### The thickness of a film with (110) faces required for a target density of states near the Fermi level in NiRu (P4/mmm)

To locate the thickness of a film with (110) faces that brings the density of states near the Fermi level of NiRu (P4/mmm) to 1.628 states/eV per atom (tolerance 0.008 states/eV per atom), we carried out a series of PBE calculations with SIESTA. Calculations are available only at the following settings: 5.5, 9.2, 12.8 and 16.5 Å.

The first setting, 12.8 Å, gives a value of 1.613 states/eV per atom. The value falls short of the target. To establish the direction of change, a second calculation was performed at 9.2 Å, yielding 1.633 states/eV per atom. The tolerance is thus satisfied, and the search terminates after two runs.